# Biaxial strain in the (0001) plane as a handle on the in-plane stress of Zn3Te2Se (P3m1)

At which biaxial strain in the (0001) plane does the in-plane stress of Zn3Te2Se (P3m1) reach 0.670 GPa, to within 0.200 GPa? We answer this with SevenNet-0 calculations in SevenNet 0.13.0. Runs are possible only at the following settings: -2, -1, +1 and +2 %.

We start at +2 % and obtain 1.540 GPa. The current result is too high. We know that more stretching needs more tensile stress, so we move to +1 %, and the value there is 0.803 GPa. This meets the target of 0.670 GPa within the tolerance, so no further runs are needed. In total the search took two runs.